# How the biaxial strain in the (001) plane is chosen to give ZrTaNb2N4 (Pmm2) a wanted mean nearest-neighbour distance

For ZrTaNb2N4 (Pmm2), a mean nearest-neighbour distance of 2.198 Å is wanted, with a tolerance of 0.002 Å. The biaxial strain in the (001) plane is changed from run to run, and the mean nearest-neighbour distance is calculated each time with r2SCAN in VASP. Runs are restricted to a fixed set of settings, namely -3, -2, -1 and 0 %.

To begin with, a calculation is made at 0 %. It gives 2.209 Å.

A value that is too high has been obtained. As stretching a crystal usually moves its atoms apart, the next run is made at −1 %. This run yields 2.197 Å.

The result is close enough to the target, 2.198 Å, and no further runs are needed. In total, two runs were made.

If the runs are interpolated, exactly 2.198 Å would be reached at about −0.92 %.